Which of 12 crystals of space group P3m1 has a c-axis phonon-limited hole mobility at 300 K of 165 cm²/(V s), within 10 cm²/(V s)? To answer this, PBEsol calculations are run in Quantum ESPRESSO 7.5 on one candidate after another. Mobilities combine HSE06 bands (VASP) with GGA electron–phonon couplings (Quantum ESPRESSO).

For each candidate, the band gap is already known from earlier calculations. These values are listed below.

| candidate | band gap (eV) |
|---|---|
| SrAlGeH | 0.504 |
| AlAgS2 | 1.774 |
| BaGaGeH | 0.147 |
| In3AsP2 | 0.157 |
| ScGaInN3 | 1.564 |
| Al2AsP | 1.588 |
| Al2GaN3 | 2.933 |
| Al3AsP2 | 1.213 |
| MgBeSe2 | 2.558 |
| B2PN | 0.000 |
| GaBPN | 0.446 |
| GaBP2 | 0.234 |

Earlier results for crystals of space group P3m1 indicate that a larger band gap mostly goes together with a lower c-axis phonon-limited hole mobility at 300 K. The choice of candidates was based on this.

Starting with B2PN, the calculated c-axis phonon-limited hole mobility at 300 K is 293 cm²/(V s).

Since the result lies above the target, the next candidate should have a larger band gap. This is Al3AsP2, with 1.213 eV, and its calculation gives 23 cm²/(V s).

A linear estimate from the two most recent results places the target near a band gap of 0.575 eV. Among the crystals left, SrAlGeH, with 0.504 eV, is closest and yields 161 cm²/(V s).

This crystal is therefore the one that was sought, found after three runs.